Question: which of the 11 crystals that contain lithium has a density of 3.1 g/cm³, within 0.2 g/cm³? I calculate the density with PBEsol in VASP, one candidate at a time. The mean atomic mass is already known for every candidate:

| candidate | structure | mean atomic mass (u) |
|---|---|---|
| LiPd2Sn2 | P4/nmm | 91.4 |
| LiZn | Pmma | 36.2 |
| Li2AgF6 | P-42_1m | 26.2 |
| LiHS | Pmc2_1 | 13.3 |
| NaLiO2 | P4/mmm | 15.5 |
| LiNi2Sn | Heusler | 60.8 |
| LiAuH2S2 | Pm | 45.0 |
| Li2AlFeO4 | Pmn2_1 | 20.1 |
| LiMgBi | P4/nmm | 80.1 |
| Na2LiAlH6 | Fm-3m | 8.6 |
| LiSbTe2 | Fd-3m | 96.0 |

Earlier results for crystals that contain lithium show that those with a higher mean atomic mass mostly have a higher density. I use this to choose the next candidate. I begin with LiNi2Sn and get 7.8 g/cm³. Too high, so next a crystal with a lower mean atomic mass: Na2LiAlH6, at 8.6 u. It gives 1.5 g/cm³. A straight line through the last two results puts the target at a mean atomic mass of about 21.9 u. Of the candidates left, Li2AlFeO4 is nearest (20.1 u), and it gives 3.2 g/cm³. That is the one. I stop here.